We look for a crystal with a density of 11.0 g/cm³, give or take 0.3 g/cm³, among 11 crystals that contain nitrogen. Each candidate is calculated in turn with PBEsol in GPAW. The mean atomic mass is known beforehand for all candidates and is given in the following table.

| candidate | structure | mean atomic mass (u) |
|---|---|---|
| KN3 | R-3m | 20.28 |
| MnNF | Pmn2_1 | 29.31 |
| Sr2TiI2N2 | I4/mmm | 72.13 |
| Al3In3Sb2N4 | P3m1 | 60.41 |
| Al2InN3 | Cmc2_1 | 35.13 |
| ZrV3N4 | I4/mmm | 37.51 |
| TiTaNb2N4 | P4/mmm | 58.83 |
| Si3N4 | I-43d | 20.04 |
| AlN | rock salt | 20.49 |
| Al2PN | P4/mmm | 24.74 |
| TaNbN2 | P-6 | 75.47 |

To choose among the candidates, we relied on a trend seen in earlier results for crystals that contain nitrogen: a higher mean atomic mass mostly comes with a higher density.

We start with MnNF, which gives 5.0 g/cm³. Since the value is too low, the next choice is TaNbN2, with a higher mean atomic mass of 75.47 u. Its result is 11.2 g/cm³. This crystal therefore meets the requirement, which completes the search after two runs.